Sought: the share of Y replaced by Al at which the density of Y3InN4 (Pmmm) reaches 6.2 g/cm³, within 0.1 g/cm³. This is answered by calculations with revPBE in SIESTA. Runs are restricted to the settings 0, 33.3, 66.7 and 100 %.

The search begins at 100 %, which gives 5.3 g/cm³. The result from the first run, made at one end of the settings, is too low. The search is thus confined to one side, and 33.3 % follows. The value obtained is 6.0 g/cm³. The last two runs, joined by a straight line, point to about 14 %. At 0 %, the nearest available, 6.2 g/cm³ is obtained. This is close enough to the target. The search was completed in three runs.